Which biaxial strain in the (001) plane gives YAl8Fe4 (I4/mmm) the wanted mean nearest-neighbour distance

At what biaxial strain in the (001) plane does the mean nearest-neighbour distance of YAl8Fe4 (I4/mmm) come to 2.536 Å within 0.002 Å? I determined this with PBEsol calculations in VASP. The available runs cover -1.6, -0.8, 0, +0.8 and +1.6 % and nothing in between.

My first calculation is at 0 %. It gives 2.560 Å. With the value too high, I used what is known from physics: stretching a crystal usually moves its atoms apart. That pointed me to -1.6 %, and the run gave 2.536 Å. That is close enough, so no further runs were needed.